# Finding the share of Si replaced by Ge at which Si (diamond) reaches a set longitudinal speed of sound

Problem: at which share of Si replaced by Ge does the longitudinal speed of sound of Si (diamond) reach 6.790 km/s, within 0.200 km/s? Calculations with PBE in CP2K 2026.2 answer this. The setting must be one of 0, 37.5, 62.5, 75 and 100 %, as no other runs are possible.

The first run, at 62.5 %, gives 5.884 km/s. That is too low, and one run alone does not show which way to go, so a second run is made at 37.5 %. It gives 6.743 km/s. Here the result meets the target of 6.790 km/s within the tolerance, and the search is finished.